The question is which of 9 crystals of two elements has a transverse speed of sound of 3.745 km/s, within 0.060 km/s. We calculate the transverse speed of sound with LDA in VASP, one candidate at a time.

Below is the mean atomic mass of each candidate, which is available before any of the new calculations.

```
candidate           mean atomic mass (u)
NbGe (rock salt)                      83
ZnO (zinc blende)                     41
TiSi (Cmmm)                           38
AlSb (zinc blende)                    74
ScCd (CsCl type)                      79
AgCl (rock salt)                      72
AlRh (CsCl type)                      65
SiGe9 (I-4m2)                         68
KW3 (Fm-3m)                          148
```

For crystals of two elements, previous results suggest that the mean atomic mass and the transverse speed of sound tend to move in opposite directions: a higher mean atomic mass mostly means a lower transverse speed of sound. The search makes use of this.

1. We started with AlRh, which gives 3.511 km/s.
2. Too low. We therefore moved to a lower mean atomic mass and took ZnO, with 41 u. It yields 2.676 km/s.
3. The result for ZnO moved away from the target, against the rule of thumb, so the mean atomic mass is not all that counts. Since the value is too low, we picked TiSi, which has a lower mean atomic mass of 38 u. The result is 3.738 km/s.

This crystal is the one we were looking for, so the search stops here.